The candidates are 10 crystals of two elements, and the target is a minimum direct gap of 5.46 eV, within 0.10 eV. Calculations with PBEsol+U in Elk treat them one at a time. Geometries come from a separate, earlier relaxation with PBEsol. The table gives the known mean atomic mass of every candidate.

| candidate | structure | mean atomic mass (u) |
|---|---|---|
| CaO | rock salt | 28 |
| ZnS | P6_3mc | 49 |
| ZnTe | zinc blende | 96 |
| ZnTe | P6_3mc | 96 |
| ZnSe | zinc blende | 72 |
| MgS | zinc blende | 28 |
| BeS | zinc blende | 21 |
| CdS | zinc blende | 72 |
| ZnO | rock salt | 41 |
| SrO | rock salt | 52 |

The choice is guided by earlier results for crystals of two elements: in these, a higher mean atomic mass mostly comes with a smaller minimum direct gap.

For SrO, the first candidate, the result is 3.27 eV. The value is too low, which points to a lower mean atomic mass. The next candidate, BeS at 21 u, gives 5.53 eV. This is the crystal that matches 5.46 eV, found after two runs.